The question is which thickness of a film with (110) faces brings the band gap of MgSiN2 (I-42d) to 2.377 eV within 0.030 eV. It is answered by runs with PBEsol in Quantum ESPRESSO. Results can be obtained at 4.9, 6.5, 8.1 and 9.8 Å only.

The first run is at 4.9 Å and gives 2.035 eV.
The first run used an end setting. Its result is too low. So the remaining candidates all lie on one side. The run at 6.5 Å comes next. It yields 2.376 eV.
This is within the tolerance of the target. The search ends with two runs in total.